# Searching crystals that contain phosphorus for a chosen effective electron mass

Using VASP with mBJ, the effective electron mass is calculated for one candidate at a time, to find which of 10 crystals that contain phosphorus has a value of 0.37 mₑ, within 0.01 mₑ. The crystal structures used here had been relaxed beforehand with a different method, r2SCAN.

From previous calculations, the band gap is known for all of the candidates. These values are collected in the table.

| candidate | structure | band gap (eV) |
|---|---|---|
| In6SbAsP4 | Cm | 0.88 |
| In2SbP | P-4m2 | 0.43 |
| B3PN2 | Imm2 | 1.70 |
| Al2PN | R3m | 0.39 |
| Al3GaPN3 | Pm | 1.37 |
| AlIn3Sb2P2 | Cmm2 | 0.72 |
| Li3PO4 | Pnma | 9.00 |
| Al8In2Sb5P5 | Cm | 1.04 |
| Ba6AsPN2 | Fm-3m | 0.68 |
| Al4PN3 | Pm | 1.50 |

The choice of candidates was guided by a trend seen in earlier results for crystals that contain phosphorus: those with a larger band gap mostly have a larger effective electron mass.

For the first candidate, In2SbP, the calculated effective electron mass is 0.05 mₑ.

The value is too low. The next choice is therefore B3PN2, which has a larger band gap of 1.70 eV, and its result is 0.37 mₑ.

With this value inside the tolerance, this crystal is the one that was looked for.